Among 10 crystals of space group Cmcm, a crystal with a formation energy of -0.84 eV/atom within 0.03 eV/atom is sought. The formation energy is obtained for one candidate after another from SevenNet-0 calculations in SevenNet 0.13.0.

Earlier calculations provide the mean nearest-neighbour distance for each candidate. These values are given in the following table.

```
candidate  mean nearest-neighbour distance (Å)
Hf3Ni2Si3                                 2.46
Sb2O5                                     2.00
YSi                                       2.73
Hf3Pd2Si3                                 2.53
Hf3Pt2Si3                                 2.54
LaAu                                      3.16
TiAl2                                     2.74
HfNi                                      2.64
LaY2NbO7                                  2.12
CdSO4                                     1.63
```

For crystals of space group Cmcm, earlier results indicate that the formation energy is mostly higher where the mean nearest-neighbour distance is larger. This trend is used to select the next candidate.

1. The first candidate is CdSO4, whose formation energy comes out as -1.39 eV/atom.
2. Since the result falls short of the target, the next candidate should have a larger mean nearest-neighbour distance. This is Sb2O5 (2.00 Å), which gives -1.26 eV/atom.
3. With the result too low, a candidate with a larger mean nearest-neighbour distance is selected, namely LaY2NbO7 at 2.12 Å. It yields -3.33 eV/atom.
4. Against the expected tendency, LaY2NbO7 gives a result further from the target. The mean nearest-neighbour distance evidently does not determine the outcome on its own, and the search proceeds. To raise the result, the next crystal has a larger mean nearest-neighbour distance: LaAu, at 3.16 Å. Its calculation gives -0.83 eV/atom.

The crystal sought has thus been found after four runs.